# Search over biaxial strain in the (001) plane for a set mean nearest-neighbour distance of Ta2OsMo (Heusler)

Target: a mean nearest-neighbour distance of 2.817 Å for Ta2OsMo (Heusler), within 0.003 Å. To get there, the biaxial strain in the (001) plane is changed and each run is calculated in VASP 6.6.1 with PBE. Calculations are limited to -1.5, 0, +1.5 and +3 %.

Run 1, at 0 %, yields 2.775 Å. Current value too low. As stretching a crystal usually moves its atoms apart, +3 % is the setting to try now. It gives 2.815 Å. Target reached, and the search ends after two runs.